Setting the band gap of ZrSi3O8 (Fmm2) by biaxial strain in the (100) plane

At what biaxial strain in the (100) plane does the band gap of ZrSi3O8 (Fmm2) come to 8.63 eV, to within 0.04 eV? I looked for it with GLLB-SC, run in GPAW. Before these calculations, the structures were relaxed with r2SCAN. The settings available to me are -1.5, 0, +1.5 and +3 %, and nothing in between.

I started at 0 %. That gives 8.93 eV. That lies above the target. A second run at -1.5 % was needed to find the direction. It gives 9.16 eV. Drawing a straight line through the last two points puts the target near +2.0 %. The nearest setting I can use is +1.5 %. It gives 8.63 eV. That result meets the target within the tolerance. No further runs are needed.

For reference, this is the full list of runs in order.

```
strain (%)  band gap (eV)
0                    8.93
-1.5                 9.16
1.5                  8.63
```